Search for the share of In replaced by Sc at which InN (zinc blende) reaches a target density

Runs with HSE06 in the unnamed plane-wave code determine at which share of In replaced by Sc the density of InN (zinc blende) comes to 4.83 g/cm³, within 0.20 g/cm³. The settings open to calculation are 0, 25, 50, 75 and 100 %, and no others.

The search starts at 25 %, with a result of 6.09 g/cm³.

Too high. With one run the direction is unknown, so a second run is made at 0 %: 6.92 g/cm³.

The last step went the wrong way. On the other side, 50 % gives 5.23 g/cm³.

Not far enough yet. A run further on, at 75 %, yields 4.34 g/cm³.

No setting meets the tolerance. The target of 4.83 g/cm³ lies between the results for the neighbouring settings 50 % and 75 %, but neither is close enough. The closer is 50 %, with 5.23 g/cm³. A straight line between the two reaches the target at about 61 %.